# Finding the biaxial strain in the (001) plane that gives Y2CdS4 (spinel) a chosen volume per atom

For Y2CdS4 (spinel), the biaxial strain in the (001) plane is varied until the volume per atom reaches 24.802 Å³ within 0.010 Å³, with each run calculated by PBEsol in the unnamed code. The choice is limited to -0.5, 0, +0.5 and +1 %, because runs were possible only at these settings.

At 0 %, the first calculation gives 24.637 Å³.

Up to this point the value was too low. It is known that stretching a crystal usually gives it more volume, so the search moved to +1 % and obtained 24.802 Å³. This meets the target within the tolerance, which ended the search.